At which pressure does the minimum direct gap of YInN2 (R-3m) come to 3.110 eV, within 0.010 eV? This question is answered here with TASK calculations in GPAW. For the structures, I used geometries that had been relaxed earlier with PBEsol. Only the settings 0, 1.5, 3 and 4.5 GPa were available for the runs.

At 0 GPa, the first calculation gives 3.036 eV. A value below the target was obtained in the first run, which used a setting at one end of the range. The search is therefore continued on the one remaining side, with 3 GPa. The result is 3.182 eV. The last two runs give a straight line that meets the target at roughly 1.5 GPa, and the run at the closest available setting, 1.5 GPa, gives 3.108 eV. This meets the target of 3.110 eV within the tolerance, which brought the search to an end.